The question for CaMg9Co2 (P6/mmm) is which strain along [1-100] under uniaxial stress gives a uniaxial stress of -0.28 GPa within 0.05 GPa. Runs with PBEsol in VASP 6.6.1 settle it. Calculations can be done at -1.6, -0.8, +0.8 and +1.6 % only, which sets the resolution of the answer.

At -1.6 %, the first result is -0.52 GPa. So far the result is too low. It is known that more stretching needs more tensile stress. This points to +0.8 % as the next setting, which yields 0.28 GPa. From the last two runs, a linear estimate gives -0.88 %. At -0.8 %, the closest available setting, the result is -0.27 GPa. The result is close enough to -0.28 GPa, and no further runs are needed.